For Mg4SiSnO8 (F-43m), the lattice parameter a is to be brought to 8.3599 Å within 0.0030 Å by choosing the share of Mg replaced by Zn. Runs use PBEsol in the unnamed plane-wave code. The choice is restricted to 0, 25, 50, 75 and 100 %.

A first run is made at 75 %. It gives 8.3989 Å. Too high. The direction is not yet known, so a second run is made at 100 %. It gives 8.4108 Å. That moved away from the target, so the search turns back to 50 %. It gives 8.3866 Å. That moved towards the target without reaching it, so the next run goes further, to 0 %. It gives 8.3588 Å. This is close enough, and the search ends. An interpolation between the runs gives about 2.0 % for exactly 8.3599 Å.